**Matching a wanted Debye temperature within crystals of space group Pc**

One candidate at a time, PET-OMat-S calculations in UPET give the Debye temperature of 10 crystals of space group Pc, until one reaches 651.7 K within 10.0 K. Known from earlier work, the mean nearest-neighbour distance of each candidate is shown below.

```
candidate    mean nearest-neighbour distance (Å)
HfWN2O2                                     2.02
Zn2SiGeN4                                   1.85
MgAs3P                                      2.43
CoNiRhRu                                    2.52
HfWO4                                       2.06
HfSnS4                                      2.56
ZrVO4                                       1.94
Li2AlGaSe4                                  2.46
CeYZn2Cu2P4                                 2.48
HfVS4                                       2.42
```

Previous work on crystals of space group Pc shows that their mean nearest-neighbour distances and Debye temperatures mostly move in opposite directions, which guides the selection.

The first candidate is HfVS4, with a Debye temperature of 333.8 K. To raise the result, we choose Zn2SiGeN4, whose mean nearest-neighbour distance of 1.85 Å is smaller. The calculation gives 654.0 K. This crystal is therefore the one sought, and the search ends after two runs.